**Search over pressure for a given mean nearest-neighbour distance of CoNi2RuSi8 (R-3m)**

The aim is to find the pressure at which the mean nearest-neighbour distance of CoNi2RuSi8 (R-3m) reaches 2.304 Å, to within 0.002 Å. This is answered with PBEsol calculations in the unnamed code. It should be borne in mind that the workflow permits runs at 0, 3, 6, 9 and 12 GPa alone.

The search begins at 0 GPa, where the value is 2.323 Å.

The value so far is too high. Since pressure usually brings the atoms closer together, the next setting lies on the side this indicates, and 6 GPa gives 2.297 Å.

Fitting a straight line to the last two results puts the target at roughly 4.4 GPa. The closest setting that can be used is 3 GPa, and it gives 2.309 Å.

Between the adjacent settings 3 GPa and 6 GPa the result crosses 2.304 Å, but neither result is within tolerance, so no available setting qualifies. The closest is 3 GPa (2.309 Å). Interpolating linearly between them gives an estimate of about 4.3 GPa.